## Searching among point defects in crystals that contain germanium for a given defect formation energy

This section seeks, among 11 point defects in crystals that contain germanium, a crystal whose defect formation energy equals 1.178 eV to within 0.100 eV, with each candidate calculated in turn using r2SCAN as implemented in GPAW. The table below gives the outward shift of the neighbours of the candidates, taken from earlier calculations.

| candidate | crystal structure | defect | mean outward shift of neighbours (Å) |
|---|---|---|---|
| Li2CdGe | Heusler | Ge vacancy, cell of 31 atoms | 0.00 |
| SiGe | zinc blende | Ge vacancy, cell of 53 atoms | -0.17 |
| Si10Ge12SnPb | P1 | Si vacancy (site 5 of 10), cell of 23 atoms | -0.29 |
| YTiGe | P4/nmm | Y vacancy, cell of 23 atoms | 0.01 |
| Si5GeSn2 | P-42m | Sn-on-Ge antisite, cell of 32 atoms | 0.14 |
| Ge3C | R3m | Ge vacancy (next to 1 C), cell of 27 atoms | 0.09 |
| GeTe | R3m | Ge vacancy, cell of 31 atoms | 0.02 |
| Li2AuGe | F-43m | Li-on-Au antisite, cell of 32 atoms | 0.00 |
| LiPd2Ge | Heusler | Li vacancy, cell of 31 atoms | -0.05 |
| Si7Ge | P-43m | Ge-on-Si antisite (next to 1 Ge and 3 Si), cell of 32 atoms | 0.04 |
| Si3Ge | Pm | Si vacancy (site 3 of 9), cell of 23 atoms | -0.05 |

The choice of candidates is guided by earlier results for point defects in crystals that contain germanium, in which the defect formation energy is mostly lower where the outward shift of the neighbours is larger.

1. The first candidate is the Ge vacancy in Li2CdGe, and its defect formation energy is calculated to be 0.724 eV.
2. The result lies below the target, so the next candidate should have a smaller outward shift of the neighbours. This is the Li vacancy in LiPd2Ge, whose outward shift of the neighbours is -0.05 Å, and it yields 1.174 eV.

The calculation for the Li vacancy in LiPd2Ge gives 1.174 eV, close enough to 1.178 eV, and the search therefore stops after two runs.